# Fermi velocity across crystals that contain silicon: finding a match to the target

Out of 11 crystals that contain silicon, which one has a Fermi velocity of 8.4 ×10⁵ m/s within 0.3 ×10⁵ m/s? Candidates are calculated one at a time with SCAN in VASP to answer this.

Earlier calculations already give the volume per atom for every candidate, as listed here:

| candidate | structure | volume per atom (Å³) |
|---|---|---|
| ZrMoSi2 | R-3m | 17.21 |
| Al2Si | CdI2 type | 15.28 |
| TaNiSi2 | I4/mmm | 13.16 |
| PtSi | I-4m2 | 15.11 |
| SiSn | R-3m | 26.83 |
| Li2CdSi | P-6m2 | 18.00 |
| TiNbSi2 | Pmmm | 15.13 |
| RuSi | rock salt | 14.00 |
| EuSiN2 | P3m1 | 13.47 |
| MnFe2Si | Heusler | 10.53 |
| MoSiC2 | P-4m2 | 11.70 |

Earlier results for crystals that contain silicon show that those with a larger volume per atom mostly have a higher Fermi velocity, which helps guide the choice of the next candidate.

For the first candidate, TaNiSi2, the calculated Fermi velocity is 3.2 ×10⁵ m/s. Being too low, this calls for a candidate with a volume per atom that is larger. Li2CdSi, at 18.00 Å³, gives 8.3 ×10⁵ m/s. This crystal fits the requirement, so no further candidates need to be checked.